Calculations with LDA in GPAW are performed on one candidate at a time to find which of 10 crystals with the wurtzite structure has an effective hole mass of 0.75 mₑ, within 0.02 mₑ.

For each candidate, the band gap obtained in earlier calculations is given in the table below.

```
candidate,band gap (eV)
InP,0.7
ZnO,0.8
GaP,1.3
BP,0.8
MgS,3.4
MgTe,2.4
GaAs,0.5
SiC,2.1
GaN,2.0
CdS,1.0
```

For crystals with the wurtzite structure, it is known from earlier results that the effective hole mass is mostly larger where the band gap is larger. This relation served as a guide in the search.

A value of 0.45 mₑ is found for the first candidate, ZnO.

The value is too low, and SiC, having a larger band gap of 2.1 eV, is therefore examined. It gives 0.75 mₑ.

The target of 0.75 mₑ is reached within the tolerance, and the search was completed after two runs with this crystal.